We look for a crystal with an ionisation energy of 4.51 eV, within 0.05 eV, among 8 films with (100) faces. Each candidate is calculated separately with PBEsol, using GPAW.

Previous calculations supply the band gap of all candidates, as shown in the table below.

```
candidate	crystal structure	film	band gap (eV)
Si2Ge3Sn(100)	Pmn2_1	6.1 Å, H-capped	1.4
CdPbSe2(100)	Pmn2_1	8.1 Å	1.2
SnSiO4(100)	I-4	7.9 Å	3.0
Al3AsP2(100)	Imm2	7.8 Å	1.2
Al2GaAs3(100)	I-4m2	8.0 Å	1.0
AlGa4As5(100)	Imm2	8.1 Å	1.0
Ge5C(100)	I-4m2	5.6 Å, H-capped	0.2
SiGe3Sn2(100)	Imm2	6.3 Å, H-capped	0.7
```

Earlier results for films with (100) faces show that those with a larger band gap mostly have a higher ionisation energy. This trend guides the choice of the next candidate.

The search starts with AlGa4As5(100). Its calculated ionisation energy is 5.07 eV. To bring the value down toward the target, we move to a smaller band gap with SiGe3Sn2(100), whose band gap is 0.7 eV. Its result is 4.51 eV. The result falls within the tolerance, so this crystal is the one sought, found after two runs.